Finding the biaxial strain in the (001) plane that gives PbSe (rock salt) a target volume per atom

The target here is a volume per atom of 28.3 Å³ for PbSe (rock salt), accepted within 0.1 Å³. Runs at different values of the biaxial strain in the (001) plane are calculated with PET-MAD-S 1.6 in UPET 0.3.1 until one meets it. Runs are available only at the following settings: -2.4, -1.6, -0.8 and 0 %.

At 0 %, the first calculation gives 29.6 Å³. So far the value is too high. It is known that stretching a crystal usually gives it more volume, and this points to -1.6 % as the next setting. The run there returns 28.8 Å³. From the last two runs, a linear estimate puts the target at about -2.60 %. The run is made at -2.4 %, the nearest available setting, and gives 28.4 Å³. This result is within the tolerance, so the search ends here.